Calculations with rev-vdW-DF2 in CP2K are run on one candidate at a time to find which of 10 crystals that contain sulfur has a formation energy of -0.390 eV/atom, within 0.060 eV/atom. For every candidate, the mean atomic mass is known in advance and is listed in the following table.

\begin{tabular}{lrr}
\hline
candidate & structure & mean atomic mass (u) \\
\hline
ReMoSe2S2 & Cm & 84.0 \\
Hf3TiS8 & P-3m1 & 70.0 \\
CdHg3TeS3 & Pmm2 & 117.2 \\
Hg6TeSe2S3 & P3m1 & 132.1 \\
PtSnSe3S & C2/m & 97.1 \\
ZrSeS & C2/m & 67.4 \\
GaCuS2 & I-42d & 49.3 \\
NbMoS4 & Cm & 52.8 \\
CaBiS2F & P4/nmm & 66.4 \\
Mg2Sn2TeSe2S & Pmmm & 75.5 \\
\hline
\end{tabular}

The choice of candidates followed a trend seen in earlier results for crystals that contain sulfur, where a higher mean atomic mass mostly comes with a higher formation energy. The search starts with Hf3TiS8, whose formation energy comes out at -1.740 eV/atom. To bring the value up, the search turns to Hg6TeSe2S3, which has a higher mean atomic mass of 132.1 u. Its result is -0.151 eV/atom. From a straight line through the previous two points, the target should correspond to a mean atomic mass of about 122.8 u. The candidate nearest to this is CdHg3TeS3, with 117.2 u, which gives -0.156 eV/atom. To bring the value down, the search turns to PtSnSe3S, which has a lower mean atomic mass of 97.1 u. Its result is -0.389 eV/atom. This crystal is therefore the one the search was looking for, found after four runs.